# Band gap as a selection criterion for crystals that contain silicon

Problem: from 15 crystals that contain silicon, find a crystal with a band gap of 2.7 eV (tolerance 0.1 eV). The band gap is computed with G0W0@PBE in VASP 6.6.1 for one candidate at a time. The structures used here come from an earlier relaxation with PBE+D3(BJ).

Known mean atomic masses of the candidates:

```
candidate  structure  mean atomic mass (u)
SiPbCl6         P312                    56
SiGeN2F2        Cmmm                    28
MgSiN2           R3m                    20
SiS2           I-42d                    31
SiPCl           Ima2                    32
SiS2       CdI2 type                    31
SiPbP2           R3m                    74
ZnSiN2           R3m                    30
SiSeS           P3m1                    46
SiPbP2          P3m1                    74
SiAsCl          Ima2                    46
TiSiS4         P-4m2                    34
SiPBr           Ima2                    46
SiGeN2          P3m1                    32
SiGeS4         P-4m2                    38
```

For crystals that contain silicon, earlier results suggest that a higher mean atomic mass usually comes with a smaller band gap, so the choice follows that trend.

The first candidate is SiPbP2 (P3m1). Its band gap comes out as 0.6 eV. A candidate with a lower mean atomic mass should bring the value up. The next one is SiAsCl, whose mean atomic mass is 46 u, and it gives 2.0 eV. This is too low, so a crystal with a lower mean atomic mass is taken next: SiGeS4, with 38 u. It gives 2.6 eV. This crystal is the one sought, and the search ends.